We seek the biaxial strain in the (11-20) plane at which the strain normal to the plane of Pt4GeTe5 (R-3m) reaches -2.2 % within 0.2 %, using calculations with r2SCAN in the unnamed plane-wave code. Runs exist for -2.4, -1.2, +1.2 and +2.4 % and for no other setting.

Starting at +1.2 %, the result is -1.1 %.

The current value is too high, and a crystal that is stretched in a plane usually gets thinner across it. Accordingly, +2.4 % is tried next and yields -2.2 %. This lies within tolerance, so the search stops after two runs.